Which of 16 point defects in crystals that contain nitrogen has a defect formation energy of 2.43 eV, within 0.30 eV? We calculate the defect formation energy for one candidate at a time, with SevenNet-0 in SevenNet. The outward shift of the neighbours of each candidate is known from earlier calculations:

```
candidate      crystal structure                                                                                defect  mean outward shift of neighbours (Å)
TiNb2MoN4                   P2/m                                                          Mo vacancy, cell of 31 atoms                                   0.0
In3P2N                      P3m1  In vacancy (next to 1 N), +0.8% biaxial strain in the (0001) plane, cell of 23 atoms                                   0.1
ZrHf2TiN4                   P2/m                                                          Ti vacancy, cell of 31 atoms                                   0.1
YSc3InN5                      Cm                                            Sc vacancy (site 3 of 3), cell of 29 atoms                                   0.2
YScN2                       C2/m                                    N vacancy (next to 3 Sc and 3 Y), cell of 23 atoms                                   0.1
Sc3InN4                     R-3m                                            N vacancy (next to 6 Sc), cell of 31 atoms                                   0.1
Sc8Al2GaInN12                P-1                                            Sc vacancy (site 1 of 4), cell of 23 atoms                                   0.1
NaScNCl                      R3m                                                   Sc-on-Na antisite, cell of 52 atoms                                  −0.2
Ca2NF                       R-3m                                                          Ca vacancy, cell of 27 atoms                                   0.2
Sc4InN3                 P6_3/mmc                                             N vacancy (site 2 of 2), cell of 47 atoms                                   0.1
H4NF                      P6_3mc                                                           F vacancy, cell of 35 atoms                                   0.2
SiGe4SnN8                   C2/m                                   N vacancy (next to 3 Ge and 1 Si), cell of 27 atoms                                   0.1
Sc4In3N7                     R3m                                     Sc-on-In antisite (site 3 of 3), cell of 42 atoms                                   0.0
ZrNbCN                       R3m                                                     N-on-C antisite, cell of 28 atoms                                   0.0
Hf4TiC2N3                    R3m                                             N vacancy (site 1 of 3), cell of 29 atoms                                   0.0
BN                   zinc blende                                                           N vacancy, cell of 31 atoms                                   0.2
```

Among point defects in crystals that contain nitrogen, a larger outward shift of the neighbours has mostly gone with a higher defect formation energy in earlier results, and the choice follows this. The Sc vacancy in YSc3InN5 comes first and gives 6.93 eV. This is too high, so next is a crystal with a smaller outward shift of the neighbours: the Mo vacancy in TiNb2MoN4, with 0.0 Å. It gives 0.61 eV. The value falls short, so we choose a larger outward shift of the neighbours. The In vacancy in In3P2N, with 0.1 Å, gives 2.17 eV. This crystal is therefore the one looked for. Search complete after three runs.